Picking a crystal by its longitudinal speed of sound from crystals that contain vanadium

Here the search runs over crystals, not settings: 9 crystals that contain vanadium, each calculated in turn with PBEsol in the unnamed code, until one has a longitudinal speed of sound of 7.369 km/s within 0.080 km/s. Here is the volume per atom of each candidate, as found in earlier calculations.

| candidate | structure | volume per atom (Å³) |
|---|---|---|
| VFeSb | half-Heusler | 15.603 |
| Mg2V2O7 | C2/m | 12.044 |
| VMo3 | Fm-3m | 14.697 |
| ZrVWC2 | R3m | 11.983 |
| ZrTiVN3 | Imm2 | 9.929 |
| VW2Si6 | C2/m | 13.094 |
| TiVWSi6 | P2 | 13.170 |
| Ti2VCN2 | I4mm | 9.182 |
| V2CoNi2Si4 | P3m1 | 13.213 |

Earlier results for crystals that contain vanadium show that those with a larger volume per atom mostly have a lower longitudinal speed of sound. We use this to guide the choice. First comes V2CoNi2Si4: 7.012 km/s. The result is below the target, so we move to a smaller volume per atom. The crystal VW2Si6, at 13.094 Å³, gives 7.360 km/s. So this is the crystal we wanted, found after two runs.